**Finding the biaxial strain in its plane that gives GeSnSb4Te8 (single layer) a target mean nearest-neighbour distance**

At which biaxial strain in its plane does the mean nearest-neighbour distance of GeSnSb4Te8 (single layer) come to 2.989 Å, within 0.002 Å? To answer this, PBEsol calculations are run in GPAW 26.7.0 at several settings. No run can be made at settings other than 0, +1, +2 and +4 %.

The search starts at +2 %, where the result is 2.994 Å. The next setting follows from the fact that stretching a crystal usually moves its atoms apart. Since the value so far is too high, the run is made at +1 %, and the result is 2.986 Å. The search ends without a setting inside the tolerance. Between +1 % and +2 %, two adjacent settings, the result passes through 2.989 Å, yet neither run is close enough. The nearer one is +1 %, giving 2.986 Å, and a linear estimate puts the target at roughly +1.4 %.